Runs with PET-OMAD-S in UPET determine at which pressure the lattice parameter b of NiWSi (Amm2) comes to 4.741 Å, within 0.004 Å. Calculations can be run at 0, 3, 6 and 12 GPa only.

The search starts at 6 GPa, with a result of 4.779 Å.

The value so far is too high. Since pressure usually shortens the lattice parameters, the next run uses 12 GPa, which gives 4.743 Å. That is close enough to the target, so the search stops here.